Which of 11 crystals of space group P3m1 had a maximum zone-centre phonon frequency without LO shift of 608.9 cm⁻¹, within 10.0 cm⁻¹? We calculated one candidate after another with MACE-MPA-0 in MACE 0.3.16. The bulk modulus of each candidate was known from earlier calculations:

```
candidate,bulk modulus (GPa)
Ge7Sn2C3,54.64
Zn6TeSe4S,55.04
Al8Sb3As3P2,71.47
Y3Sc2AlN6,186.69
Cd2Hg2TeS3,41.33
Cd6TeSe4S,39.32
TiTa3Nb4C4,241.01
Cd4Te2SeS,37.79
ZnBeCdSe3,55.70
CaZn5CdCo5,90.55
TiCr3Mo4N8,357.57
```

The choice was guided by earlier results for crystals of space group P3m1: a higher bulk modulus mostly went with a higher maximum zone-centre phonon frequency without LO shift. For the first candidate, Zn6TeSe4S, the maximum zone-centre phonon frequency without LO shift came out as 288.9 cm⁻¹. The value fell short of the target, so we moved to a higher bulk modulus and took TiTa3Nb4C4 (241.01 GPa), which gave 591.2 cm⁻¹. Too low: the next choice was TiCr3Mo4N8, whose bulk modulus was higher at 357.57 GPa. The result was 614.1 cm⁻¹. This was the crystal the search had been looking for, found after three runs.